A search was made for the share of Sb replaced by P at which the bulk modulus of GaSb (zinc blende) equals 64 GPa to within 2 GPa, using PBEsol as implemented in VASP. Only the settings 0, 25, 50, 75 and 100 % can be examined, as the runs are restricted to these values.

The search begins at 100 %, where the value is 85 GPa.
With the first run placed at one end of the range of settings and its result too high, the remaining candidates all lay on one side, and the following run, at 50 %, gave 65 GPa.
That result falls within the tolerance, which brought the search to an end.